We wish to know the biaxial strain in the (001) plane at which the in-plane stress of ZnSiO3 (Cm) comes to 6.515 GPa, give or take 0.700 GPa. Calculations with rigid-ion Morse, carried out in LAMMPS, will settle the question. The settings at which a run can be made are -2, -1, +1 and +2 %, and none besides.

The opening run is made at −1 %, and it returns −3.586 GPa. It is known that more stretching needs more tensile stress. With the present result too low, that points us towards +1 %, and the calculation there gives 3.317 GPa.

A linear estimate from the last two runs puts the target at roughly +1.9 %. The nearest setting we can use is +2 %, and there the result is 6.313 GPa. This is within the tolerance, so the search stops here.